Selecting crystals that contain germanium by volume per atom

Target: a volume per atom of 10.490 Å³ (within 0.100 Å³) among 9 crystals that contain germanium. Candidates are calculated one at a time with LDA using VASP.

The candidates and their mean atomic masses, known in advance:

| candidate | mean atomic mass (u) |
|---|---|
| GeSnO4 (Pmn2_1) | 43 |
| Ir3Ge (I4/mcm) | 162 |
| SiGeO4 (I4_1md) | 27 |
| ZnGeN2 (Pna2_1) | 42 |
| TiCo6Ge6 (P6/mmm) | 64 |
| NiRuSiGe (Pmn2_1) | 65 |
| Si4GeC5 (R3m) | 25 |
| NiPdSiGe (Pm) | 66 |
| GaSiGeO6 (P2) | 30 |

Earlier results for crystals that contain germanium show that those with a higher mean atomic mass mostly have a larger volume per atom. This trend guides the choice of candidates, and it applies only to crystals that contain germanium.

The first candidate is Ir3Ge, with a volume per atom of 14.058 Å³. The result exceeds the target. Next is NiPdSiGe, whose mean atomic mass is lower at 66 u, and it gives 13.539 Å³. This is too high, so a crystal with a lower mean atomic mass is next: Si4GeC5, with 25 u. It gives 10.504 Å³. The value lies within the tolerance, so this crystal is the answer to the search.